**Matching a target bulk modulus within crystals that contain silicon**

I search 12 crystals that contain silicon for a bulk modulus of 32.21 GPa, within 7.00 GPa, calculating each candidate in turn with PBE in the unnamed plane-wave code. I list below the known volume per atom of the candidates, as obtained in earlier calculations.

```
candidate   structure  volume per atom (Å³)
Si2SnPb5         P3m1                 36.40
Si2SnO6            C2                 14.86
SrSi2          P4_332                 23.50
NbSiC2         P6_3mc                 12.45
Mg2ZnSi3N6       P31m                 10.96
SiGe4SnN8         R3m                 10.50
ZrVSi2           Pmmm                 15.58
SiGe4SnN8          P1                 11.91
SiSn3C4          Amm2                 14.83
TiNbSi2Ge2       F222                 15.37
SiGeO4         C222_1                 15.30
TiSi2SnO8        Cmmm                  9.77
```

In earlier results for crystals that contain silicon, the bulk modulus mostly went down when the volume per atom went up. This guides the search. First I calculate NbSiC2 and get 189.80 GPa. Too high, so I move to a larger volume per atom and pick SrSi2 (23.50 Å³). The result is 58.56 GPa. Above the target. A crystal with a larger volume per atom comes next, Si2SnPb5 with 36.40 Å³, giving 31.08 GPa. The result lies within the tolerance, so this crystal is the one sought.